Choosing the pressure to tune the lattice parameter a of ZrH (P4_2/mmc)

At which pressure does the lattice parameter a of ZrH (P4_2/mmc) reach 3.1187 Å, within 0.0060 Å? Calculations with PBE in VASP answer this. We can run at 0, 3, 6 and 12 GPa and at no other setting.

The first run, at 0 GPa, gives 3.2296 Å. The value so far is too high. Since pressure usually shortens the lattice parameters, the next setting is 6 GPa, which gives 3.1699 Å. A linear estimate from the last two runs puts the target at about 11.1 GPa, so we run the closest setting, 12 GPa, and get 3.1189 Å. That matches 3.1187 Å within tolerance, so the search stops here, after three runs.